## A target substitution energy among chlorine-doped crystals that contain sulfur

Among 11 chlorine-doped crystals that contain sulfur, I looked for one with a substitution energy of -0.48 eV, give or take 0.07 eV. Each candidate was calculated separately with PBEsol in VASP.

The table below lists the distance to the site's neighbours of each candidate, as known from earlier calculations.

| candidate | crystal structure | defect | mean distance to neighbours (Å) |
|---|---|---|---|
| Pb4Se3S | P4/mmm | Cl-doped, cell of 32 atoms | 3.1251 |
| MgZnSeS | P3m1 | Cl-doped, cell of 36 atoms | 2.5968 |
| TaS2 | – | Cl-doped, sheet, cell of 36 atoms | 2.6568 |
| MgCd2SeS2 | Cm | Cl-doped, −2.4% biaxial strain in the (11-20) plane, cell of 24 atoms | 2.6657 |
| As2S3 | – | Cl-doped, sheet, cell of 20 atoms | 2.7503 |
| RuS2 | Pa-3 | Cl-doped, cell of 24 atoms | 2.4197 |
| Na4CaCS | P-6m2 | Cl-doped, cell of 28 atoms | 3.0438 |
| MgCdS2 | R3m | Cl-doped, cell of 28 atoms | 2.7049 |
| Hg4Te3S | P-43m | Cl-doped, cell of 32 atoms | 2.9288 |
| CdS | zinc blende | Cl-doped, cell of 32 atoms | 2.7579 |
| NaInS2 | R-3m | Cl-doped, cell of 28 atoms | 2.8650 |

The earlier results for chlorine-doped crystals that contain sulfur point to a trend: a larger distance to the site's neighbours mostly goes along with a lower substitution energy. That's what guides the choice here. I started with Cl-doped Hg4Te3S, which gives -0.31 eV. Since the result is above the target, I picked a crystal with a larger distance to the site's neighbours, Cl-doped Na4CaCS with 3.0438 Å, and got -0.51 eV. This crystal fits -0.48 eV, which means the search is over after two runs.